We search 8 crystals that contain gallium for one with a transverse speed of sound of 3.8 km/s (to within 0.1 km/s), calculating candidates one by one with PBEsol in the unnamed code. For each candidate, the volume per atom is already known from earlier calculations:

| candidate | structure | volume per atom (Å³) |
|---|---|---|
| AlGa2AsP2 | Imm2 | 21.014 |
| AlGaInAs3 | Cm | 24.406 |
| ZnAlGaO4 | Imma | 9.909 |
| AlGaInN3 | P6_3mc | 12.379 |
| Ga6SbAs5 | P3m1 | 23.645 |
| BaMgGa3 | I-4m2 | 22.999 |
| SrCa2Ga3Ge3H3 | R3 | 17.501 |
| Ga3In3Sb5As | Cm | 30.460 |

We are guided by a trend from earlier results for crystals that contain gallium: a larger volume per atom mostly comes with a lower transverse speed of sound. Starting with AlGa2AsP2, we obtain a transverse speed of sound of 3.4 km/s. The value is too low, and SrCa2Ga3Ge3H3, having a smaller volume per atom of 17.501 Å³, is therefore examined. It gives 3.0 km/s. Against expectation, SrCa2Ga3Ge3H3 moved the result away from the target. The volume per atom is clearly only part of the picture, and we continue. Since the value falls short, we try ZnAlGaO4, whose volume per atom is smaller at 9.909 Å³. It gives 4.1 km/s. The last two results point, on a straight line, to a volume per atom of about 11.980 Å³. The nearest remaining crystal is AlGaInN3, with 12.379 Å³, giving 3.8 km/s. AlGaInN3 meets the target with 3.8 km/s, after four runs.